**Finding the share of Ge replaced by Sb that gives GeSn (wurtzite) a chosen distance to the site's neighbours**

Runs in VASP with PBE are used to find the share of Ge replaced by Sb at which the distance to the site's neighbours of GeSn (wurtzite) comes to 2.696 Å, to within 0.010 Å. No setting other than 0, 5.56, 12.5 and 25 % can be run.

A first run is made at 5.56 %. It gives 2.884 Å. The value is above the target. With only one run the direction is unclear, so 12.5 % is tried next, giving 2.890 Å. That moved away from the target, so the search turns back to 0 %. It gives 2.690 Å. This is close enough, and the search ends.